Screening of crystals that contain indium for a target minimum optical phonon frequency

Among 10 crystals that contain indium, the one with a minimum optical phonon frequency of 18.67 cm⁻¹, within 4.00 cm⁻¹, is sought. The minimum optical phonon frequency is calculated for one candidate at a time with SevenNet-0+D3(BJ) in SevenNet. The bulk modulus of each candidate, known from earlier calculations, is listed in the following table.

```
candidate   structure  bulk modulus (GPa)
GaInS2         P6_3mc                33.4
Al2Ga2InP5       Imm2                81.8
ScAlInN3         P3m1               188.7
GaInSe2         P-6m2                32.3
AlIn4P5           R3m                67.4
Sc3AlIn2N6       C2/m               204.6
ScInO3            R3m               162.5
AlInSi2O7        C2/m               155.3
Ga2In3Sb5          C2                41.9
ZnIn2Se2S2       Cmm2                38.4
```

Earlier results for crystals that contain indium show that those with a higher bulk modulus mostly have a higher minimum optical phonon frequency. This was used to guide the choice of candidates.

For Al2Ga2InP5, the first candidate, the minimum optical phonon frequency is calculated to be 55.73 cm⁻¹. With the result above the target, GaInSe2 is selected next for its lower bulk modulus of 32.3 GPa. This yields 18.15 cm⁻¹. This crystal is thus the one sought, and no further candidates were calculated. In total, two runs were made.